**Selecting crystals that contain antimony by density**

Among 10 crystals that contain antimony, one with a density of 5.87 g/cm³ within 0.05 g/cm³ is sought. LDA calculations in CP2K treat one candidate at a time. Candidates listed with their known mean atomic mass:

```json
[
  {"candidate": "Sb4Te3Se3", "structure": "Cm", "mean atomic mass (u)": 111},
  {"candidate": "GaIn3Sb2As2", "structure": "Cm", "mean atomic mass (u)": 101},
  {"candidate": "Mg4SbNCl2", "structure": "I-4m2", "mean atomic mass (u)": 38},
  {"candidate": "Sb2Se3", "structure": "C2/m", "mean atomic mass (u)": 96},
  {"candidate": "AlGa3Sb2N2", "structure": "Cm", "mean atomic mass (u)": 63},
  {"candidate": "B4SbAs2P", "structure": "P-42m", "mean atomic mass (u)": 43},
  {"candidate": "In4SbP2N", "structure": "R3m", "mean atomic mass (u)": 82},
  {"candidate": "ScGeSbTe4", "structure": "R3m", "mean atomic mass (u)": 107},
  {"candidate": "GaInSb2", "structure": "R-3m", "mean atomic mass (u)": 107},
  {"candidate": "Ga2SbAs", "structure": "Pmn2_1", "mean atomic mass (u)": 84}
]
```

Among crystals that contain antimony, a higher mean atomic mass has mostly gone with a higher density in earlier results. The choice of the next candidate relies on this, within crystals that contain antimony only.

First candidate: B4SbAs2P, giving 5.23 g/cm³. The result falls short of the target. Next is AlGa3Sb2N2, whose mean atomic mass is higher at 63 u, and it gives 5.84 g/cm³. This crystal is the one sought, and the search ends after two runs.